# Crystals that contain tin: selection by minimum direct gap

Question: which of 13 crystals that contain tin has a minimum direct gap of 3.67 eV, within 0.10 eV? The minimum direct gap is calculated with PBEsol in SIESTA 5.4.2, one candidate at a time.

Earlier calculations give the mean nearest-neighbour distance of each candidate:

```
candidate   structure  mean nearest-neighbour distance (Å)
Cd2SnPb2S5        R3m                                2.825
Si2Ge2Sn           Cm                                2.440
Ge4SnTe5           Cm                                2.875
SnClF          P4/nmm                                2.664
CaMoSnO6         P312                                2.001
Li8SnO6           R-3                                1.937
Ba4HgSnS6       P-3m1                                3.020
Zr2SnPb3O9         Cm                                2.126
TaInSn2O6      P4/mmm                                2.146
NaSnBr2F       P4/mmm                                2.799
SrMoSnO6         P312                                2.019
SnC            P6_3mc                                2.195
MgSnSe2          R-3m                                2.837
```

The choice uses a trend from earlier results for crystals that contain tin: where the mean nearest-neighbour distance is larger, the minimum direct gap is mostly smaller. For SrMoSnO6, the first candidate, the minimum direct gap is 2.01 eV. The value falls short of the target, so the choice moves to a smaller mean nearest-neighbour distance. Li8SnO6 (1.937 Å) gives 3.71 eV. With this result the target 3.67 eV is met, and this crystal is the answer.